**Looking among crystals that contain calcium for a given effective electron mass**

Among 10 crystals that contain calcium, I want the one whose effective electron mass comes to 0.443 mₑ within 0.020 mₑ. The effective electron mass is calculated with PBE in Elk, candidate by candidate. Before these calculations I had relaxed all crystal structures with PBEsol. For each candidate the minimum direct gap is already known from earlier calculations, as follows.

```
candidate                  minimum direct gap (eV)
Ca3PCl3 (Pm-3m)                               1.74
Ca3PH3 (Pm-3m)                                2.75
CaCd2As2 (P-3m1)                              0.35
CaZn2As2 (P-3m1)                              0.50
CaS (rock salt)                               3.12
CaSe (rock salt)                              2.92
Ca3PF3 (Pm-3m)                                2.25
CsCaF3 (cubic perovskite)                     7.31
CaMg2As2 (P-3m1)                              1.67
CaZrO3 (cubic perovskite)                     3.66
```

Earlier results for crystals that contain calcium show that those with a larger minimum direct gap mostly have a larger effective electron mass. I use this to choose the next candidate.

The first crystal I calculate is CaMg2As2, with an effective electron mass of 0.370 mₑ. Since the value is too low, I pick Ca3PF3, whose minimum direct gap is larger at 2.25 eV. Result: 0.643 mₑ. Drawing a straight line through the last two points, I expect the target near a minimum direct gap of 1.83 eV. I take Ca3PCl3 (1.74 eV) and get 0.436 mₑ. It matches 0.443 mₑ within the tolerance, so this is the crystal I wanted.